## A search of point defects in crystals that contain hafnium for a given change in volume per atom

The task is to find, among 11 point defects in crystals that contain hafnium, one with a change in volume per atom of -1.7 %, within 0.1 %. Candidates are calculated one by one with rVV10 in the unnamed code. The table lists the distance to the site's neighbours of each candidate from earlier calculations.

```
candidate	crystal structure	defect	mean distance to neighbours (Å)
Hf2SnSe3S3	P3m1	In-doped, cell of 36 atoms	2.66
Hf2TeSeS2	P3m1	Zr-doped, cell of 24 atoms	2.67
Zr2HfTe2Se2S2	C2	Sb-doped, cell of 27 atoms	2.88
Hf4TaTe4S6	P-3m1	I-doped, cell of 60 atoms	2.97
Hf2Te3Se	P3m1	Sb-doped, cell of 24 atoms	2.88
ZrHf2Se4S2	Cm	Br-doped, cell of 27 atoms	2.86
Zr2Hf3Se7S3	P3m1	Br-doped, cell of 45 atoms	2.88
HfS2	CdI2 type	Mg-doped, cell of 27 atoms	2.61
HfPtTe2Se2	P3m1	Bi-doped, cell of 24 atoms	2.78
ZrHfTe2Se2	P2/m	I-doped, cell of 24 atoms	3.05
HfPtSn2S8	P3m1	Br-doped, cell of 36 atoms	2.92
```

Among point defects in crystals that contain hafnium, those with a larger distance to the site's neighbours mostly have a larger change in volume per atom. We use this trend to choose the next candidate.

The first candidate is I-doped ZrHfTe2Se2. Its change in volume per atom comes out at 0.4 %.

The result is above the target, so we pick a crystal with a smaller distance to the site's neighbours. This is Zr-doped Hf2TeSeS2, with 2.67 Å. It yields 0.1 %.

This is too high. The next candidate should have a smaller distance to the site's neighbours. Mg-doped HfS2, at 2.61 Å, gives -1.7 %.

After three runs, Mg-doped HfS2 reaches -1.7 %, which meets the target of -1.7 %.